The question is which of 10 crystals that contain germanium has a minimum direct gap of 1.390 eV, within 0.080 eV. I calculate the minimum direct gap with PBE in VASP 6.6.1, one candidate at a time. Earlier calculations give the mean nearest-neighbour distance for each candidate, listed below.

| candidate | structure | mean nearest-neighbour distance (Å) |
|---|---|---|
| SiGeC14 | Imm2 | 1.6005 |
| Si4GeSnN8 | R3m | 1.8816 |
| Si6Ge | R3m | 2.3745 |
| Cs2GePbBr6 | P4/mmm | 3.0873 |
| SiGe5 | Imm2 | 2.4472 |
| ZrSiGe3SnN8 | Pm | 1.8519 |
| Hf3Ge3N8 | Pm | 1.9195 |
| BaGeF6 | R-3m | 1.9624 |
| GeTe4C | C2 | 2.3355 |
| MgZn3GeO6 | R3m | 1.9829 |

Earlier results for crystals that contain germanium show that those with a larger mean nearest-neighbour distance mostly have a smaller minimum direct gap, and I use that to guide the choice.

SiGeC14 goes first, at 1.546 eV. Too high, so I move to a larger mean nearest-neighbour distance. ZrSiGe3SnN8 has 1.8519 Å and comes out at 1.390 eV. It falls within the tolerance, so this crystal is the one, found after two runs.